**Screening crystals of space group C2/m for a target band gap**

Which of 12 crystals of space group C2/m has a band gap of 1.194 eV, within 0.200 eV? To find out, we calculate the band gap for one candidate after another with HSEsol in VASP. The crystal structures used here had been relaxed beforehand with r2SCAN. We already have the mean atomic mass for all candidates, and it is listed here.

<table>
<tr><th>candidate</th><th>mean atomic mass (u)</th></tr>
<tr><td>Sc5GaN6</td><td>31.5</td></tr>
<tr><td>CdSnO3</td><td>55.8</td></tr>
<tr><td>V3MoO8</td><td>31.4</td></tr>
<tr><td>Mg3Te2Se</td><td>67.8</td></tr>
<tr><td>Ca6Si2SO</td><td>34.5</td></tr>
<tr><td>MgV2O6</td><td>24.7</td></tr>
<tr><td>MgMnO2</td><td>27.8</td></tr>
<tr><td>Cd8TeSe7</td><td>98.7</td></tr>
<tr><td>GeSn4PbTe6</td><td>126.7</td></tr>
<tr><td>HfTiSn2S8</td><td>60.0</td></tr>
<tr><td>Y5Al3N8</td><td>39.8</td></tr>
<tr><td>MnH4Br2O2</td><td>27.9</td></tr>
</table>

The choice is guided by a pattern seen in earlier results for crystals of space group C2/m: a higher mean atomic mass mostly comes with a smaller band gap. The first candidate is Y5Al3N8, and its band gap comes out as 1.958 eV. Because the result is too high, we choose CdSnO3 next, whose mean atomic mass of 55.8 u is higher. Its value is 2.172 eV. With CdSnO3 the value moved the wrong way, so factors other than the mean atomic mass must play a part. The search goes on. Because the result is too high, we choose Mg3Te2Se next, whose mean atomic mass of 67.8 u is higher. Its value is 1.154 eV. Since the result agrees with the target value, 1.194 eV, within the tolerance, this is the crystal we wanted.